# Finding the pressure that gives Al2O3 (R-3c) its wanted bulk modulus

Calculations with PET-OMAD-S in UPET tell us at which pressure the bulk modulus of Al2O3 (R-3c) equals 248.55 GPa within 1.00 GPa. Only the settings 0, 1.5, 3, 4.5 and 6 GPa are available for a run, and the search stays within them.

We start at 0 GPa and obtain 236.76 GPa.

The search starts at the end of the available range, but the value there is too low. As a result, every remaining candidate lies on one side, and 1.5 GPa comes next. It yields 242.69 GPa.

From a straight line through the last two points, the target lies at about 3.0 GPa. The nearest setting, 3 GPa, gives 248.59 GPa.

With this value inside the tolerance, no further run is needed.